# Finding a crystal with a given density of states near the Fermi level among crystals of space group P6/mmm

Which of 8 crystals of space group P6/mmm has a density of states near the Fermi level of 1.0 states/eV per atom, within 0.1 states/eV per atom? Calculations in CP2K 2026.2 with LDA answer this, one candidate after another. The crystal structures had been relaxed beforehand with a different method, r2SCAN. Before the search, the mean atomic mass is known for all candidates. Here are the values.

| candidate | mean atomic mass (u) |
|---|---|
| VB2 | 24.19 |
| LaCo5 | 72.26 |
| LaNi5 | 72.06 |
| TiB2 | 23.16 |
| Ti | 47.87 |
| ZrB2 | 37.61 |
| LaCu5 | 76.11 |
| MoB2 | 39.19 |

Earlier results for crystals of space group P6/mmm show a pattern. Those with a higher mean atomic mass mostly have a higher density of states near the Fermi level. This guides our choice among them. The first crystal tried is VB2. The result is 0.4 states/eV per atom. This result is too low. A crystal with a higher mean atomic mass is tried next. That is Ti, with a mean atomic mass of 47.87 u. It gives 1.0 states/eV per atom. This value is close enough to 1.0 states/eV per atom. The search is complete after two runs.